At which share of N replaced by P does AlGa5N6 (Cm) attain a lattice parameter a of 11.81 Å (tolerance 0.10 Å)? This is addressed with PBE calculations performed in CP2K. Calculations are available only at the following settings: 0, 16.7, 50, 83.3 and 100 %.

The search starts at 100 %, giving 14.48 Å.

An extreme setting was tried first. Its result was too high, which leaves only the settings on one side of it. Of these, 50 % is run next and gives 13.28 Å.

Since the previous step was too small, the next setting is 0 %, with 11.85 Å.

As this is within tolerance of the target value, no further runs are needed.

The following table gives each run described above, in the order in which it was made.

\begin{tabular}{lr}
\hline
share replaced (\%) & a (Å) \\
\hline
100 & 14.48 \\
50 & 13.28 \\
0 & 11.85 \\
\hline
\end{tabular}